At which biaxial strain in the (0001) plane does the minimum direct gap of LaYH6O6 (P-6) come to 4.32 eV, within 0.01 eV? This is answered with r2SCAN in VASP. Runs are available only at -2.4, -1.2, 0, +1.2 and +2.4 %.

The first run, at 0 %, gives 4.28 eV. This is below the target. A second run, at +1.2 %, is needed to find the direction. It gives 4.25 eV.

A straight line through the last two runs reaches the target at about -1.6 %. The nearest setting available is -1.2 %. It gives 4.32 eV. That is within the tolerance, so no further run is needed.

Every run described so far appears in the table below, in the order in which it was done.

```
strain (%)	minimum direct gap (eV)
0	4.28
1.2	4.25
-1.2	4.32
```